The task is to find, among 10 crystals that contain aluminium, one with a band gap of 1.20 eV, give or take 0.10 eV. Each candidate is calculated in turn with LDA in VASP.

Earlier calculations already give the mean nearest-neighbour distance of each candidate. The table below lists them.

| candidate | structure | mean nearest-neighbour distance (Å) |
|---|---|---|
| AlGaO3 | C2/m | 1.83 |
| AlAuO2 | R-3m | 1.95 |
| Sc3Al2InN6 | C2/m | 2.10 |
| AlB5N6 | P-6m2 | 1.52 |
| ZnAlGaSe4 | I-4 | 2.40 |
| AlSb | rock salt | 2.84 |
| LaAlPb | I4_1md | 2.90 |
| SrAl2SnO6 | R32 | 1.94 |
| LiAlC2O6 | R-3 | 1.43 |
| Al2SbP3 | P3m1 | 2.39 |

Earlier results for crystals that contain aluminium show a pattern. Those with a larger mean nearest-neighbour distance mostly have a smaller band gap. That helps steer the search. The first candidate is Al2SbP3. Its band gap comes out at 0.00 eV. That is too low, so the next candidate should have a smaller mean nearest-neighbour distance. The choice is Sc3Al2InN6, whose mean nearest-neighbour distance is 2.10 Å. It gives 1.21 eV. This crystal matches 1.20 eV closely enough. The search is over.